The aim is a minimum direct gap of 0.907 eV (within 0.100 eV) among 12 crystals that contain gallium. r2SCAN-L calculations in VASP treat one candidate at a time. Earlier calculations give the volume per atom of each candidate, as listed below.

```
candidate,volume per atom (Å³)
ZrGaAu (half-Heusler),20.652
AlGaB2N4 (R3m),8.427
Al2GaAs3 (P3m1),22.874
Ga4C3 (R-3m),12.458
Ga2CdGeAs4 (I-42m),24.295
TiGaAu (half-Heusler),18.673
GaN (wurtzite),11.513
YGaN2 (R-3m),11.990
Ga2Ru (Fddd),14.180
NbGaPt (half-Heusler),18.447
HfGaAu (half-Heusler),20.185
ScGaN2 (R-3m),10.449
```

For crystals that contain gallium, earlier results show that a larger volume per atom mostly goes with a smaller minimum direct gap. This trend guides the choice of the next candidate. The calculation for Ga2CdGeAs4 comes first and returns 0.200 eV. Since the value is too low, ZrGaAu is tried next, having a smaller volume per atom of 20.652 Å³. It yields 0.714 eV. Linear estimation from the latest pair suggests a volume per atom near 19.284 Å³, so TiGaAu (18.673 Å³) is next, yielding 0.963 eV. The result matches the target of 0.907 eV, so this crystal is the one sought.